This part looks for a crystal among 12 crystals of space group P6_3mc whose minimum optical phonon frequency is 35.48 cm⁻¹, with a tolerance of 4.00 cm⁻¹. Candidates are calculated one after the other with LDA, using VASP. Earlier calculations give the volume per atom for every candidate, as shown in the following table.

\begin{tabular}{lr}
\hline
candidate & volume per atom (Å³) \\
\hline
SiC & 10.216 \\
NaMgP & 23.507 \\
TiGeC2 & 12.212 \\
SiGe & 21.074 \\
MoSeS & 18.151 \\
ZnS & 18.677 \\
MoSiC2 & 11.340 \\
MgS & 21.942 \\
NaCdP & 23.929 \\
AlB2N3 & 7.255 \\
MgZnSe2 & 23.507 \\
HgS & 24.846 \\
\hline
\end{tabular}

Among crystals of space group P6_3mc, the minimum optical phonon frequency has mostly been found to decrease as the volume per atom becomes larger in earlier results, so this helped decide which candidate to try next.

The search starts with TiGeC2, which gives 77.00 cm⁻¹. This is too high, so the next candidate has a larger volume per atom: MoSeS, with 18.151 Å³. It gives 32.53 cm⁻¹. This result is close enough to the target of 35.48 cm⁻¹, so the search ends with this crystal after two runs.